## Adjusting strain along [111] under uniaxial stress to reach a target density in Cr3GaN (Pm-3m)

Calculations at the PET-OMAD-S level in UPET are used here to find at which strain along [111] under uniaxial stress the density of Cr3GaN (Pm-3m) equals 7.32 g/cm³, within 0.01 g/cm³. At present, the calculations can be carried out at -1.5, 0, +1.5 and +3 % only.

The search begins at 0 %, which gives 7.39 g/cm³. At present the value is too high. Physics tells us that stretching a crystal usually lowers its density, so +1.5 % comes next. Its result is 7.35 g/cm³. Using a straight line through the two latest results gives about +2.6 %, and the run at +3 %, the nearest setting, gives 7.32 g/cm³. Here the result falls within the tolerance around the target 7.32 g/cm³, and the search ends.